In this example, the question is at which number of layers the minimum direct gap of AuHO2 (Pmn2_1) reaches 1.43 eV, within 0.02 eV. To answer it, we run calculations with rVV10 in the unnamed code. In this tutorial, the only settings we can run are 1, 2, 3 and 5 layers.

At 1 layer, the first run comes out at 1.70 eV.

Because we started at an extreme setting and the result was too high, there is only one direction left to go. Next comes 3 layers, which gives 1.43 eV.

Here the result matches the target of 1.43 eV within the tolerance, and the search ends.